At which pressure does the change in volume per atom of Mn3Ge (P6_3/mmc) reach -5.853 %, within 0.300 %? PBEsol calculations in VASP answer this. Only the settings 4, 8, 12 and 16 GPa can be computed.

Starting at 16 GPa, the value is -6.350 %. Since the first run sat at the edge of the available settings and fell short of the target, the search can move in one direction only. 12 GPa comes next and yields -4.960 %. No setting meets the tolerance. The results for 12 GPa and 16 GPa bracket the target of -5.853 %, but neither lies within tolerance. The closest is 16 GPa, at -6.350 %. A straight line between the two results reaches -5.853 % at about 14.6 GPa.